We have 13 crystals of space group Pm. We want one with a band gap of 2.1 eV, give or take 0.1 eV. Each candidate is calculated in turn, using G0W0@PBEsol in VASP. Keep in mind where the structures come from. They were relaxed earlier with r2SCAN.

To guide the choice, we use the mean atomic mass. It is known for all candidates, as listed below.

| candidate | mean atomic mass (u) |
|---|---|
| NaAgH2S2 | 32.8 |
| AlGaIn2P4 | 56.3 |
| Al4AsP3 | 34.5 |
| NaAuH2S2 | 47.7 |
| MgZn2CdO4 | 41.4 |
| Sc3InO6 | 34.6 |
| AlGa2In3P6 | 58.1 |
| AlGa2As2P | 57.9 |
| Al3GaP4 | 34.3 |
| AlIn3N4 | 53.4 |
| AlGa2SbAs2 | 73.0 |
| Al3GaSb2As2 | 68.0 |
| GaIn3P4 | 67.3 |

For crystals of space group Pm, past results show a trend. When the mean atomic mass is higher, the band gap is mostly smaller. We let this guide the search. We begin with GaIn3P4. Its calculated band gap is 1.2 eV. Since the value is too low, a crystal with a lower mean atomic mass is chosen next. This is AlIn3N4, with 53.4 u, and it gives 0.9 eV. With AlIn3N4, we got further from the target, not closer. The rule of thumb failed here. Other factors matter besides the mean atomic mass. The search continues. With the result below the target, the search moved to Sc3InO6, whose mean atomic mass is lower at 34.6 u, and obtained 4.2 eV. Fit a straight line to the last two points. The target falls at a mean atomic mass of roughly 46.6 u. We pick NaAuH2S2 (47.7 u), the nearest one left. We get 2.1 eV. This crystal is the one we were looking for.